Runs with HSE06 in VASP were used to locate the strain along [001] under uniaxial stress at which the band gap of ZnGeN2 (Pna2_1) equals 3.17 eV to within 0.01 eV. All geometries come from an earlier relaxation with r2SCAN. Runs are restricted to the following settings: -1, 0, +1 and +2 %.

Starting at 0 %, the result is 3.26 eV. That is too high, and one run does not show which way to go, so the second run is at -1 %. It gives 3.34 eV. Linearly, the last two runs point to about +1.1 %. The nearest setting is +1 %, and the calculation there gives 3.17 eV. That result is within the tolerance of the target, which ends the search.